Our task is to locate the pressure that brings the lattice parameter a of TaPbSe2 (P-6m2) to 3.371 Å, within 0.003 Å, by means of PBEsol calculations in GPAW 26.7.0. Calculations are available only at the following settings: 0, 1, 2, 3 and 4 GPa.

A first calculation at 0 GPa gives a value of 3.420 Å. We know from physics that pressure usually shortens the lattice parameters. With the present value too high, the appropriate next setting is 1 GPa, and the calculation there gives 3.404 Å. From a linear estimate based on the last two runs, the target should be reached at about 3.1 GPa. The run at 3 GPa, the nearest possible setting, gives 3.373 Å. This lies within the tolerance of the target, and the search ends here after three runs.